Using PBE in VASP, we look for the biaxial strain in the (11-20) plane at which the density of CoRh (R-3m) comes to 9.97 g/cm³, with a tolerance of 0.03 g/cm³. The calculations are possible at 0, +1.2, +2.4 and +3.6 % and at no other setting.

At +2.4 %, our first run yields 10.15 g/cm³. The current value is too high, and stretching a crystal usually lowers its density. The next setting is therefore +3.6 %. It returns 9.97 g/cm³. Since the value is within the tolerance, the search ends.